### On the choice of biaxial strain in the (001) plane for a given birefringence of SrO (rock salt)

Calculations with r2SCAN, performed in the unnamed plane-wave code, are used to determine the biaxial strain in the (001) plane at which the birefringence of SrO (rock salt) equals 0.0042 to within 0.0005. Calculations are available only at the following settings: -1.6, -0.8, 0, +0.8 and +1.6 %.

The search begins at -1.6 %, where the result is -0.0051. The first run lay at the limit of the available settings, and its value is too low. Of the settings left, 0 % is taken next. The result is 0.0000. A linear estimate from the two latest runs gives approximately +1.32 %. The nearest available setting is +1.6 %, where the result is 0.0040. With this result inside the tolerance, the search is complete after three runs.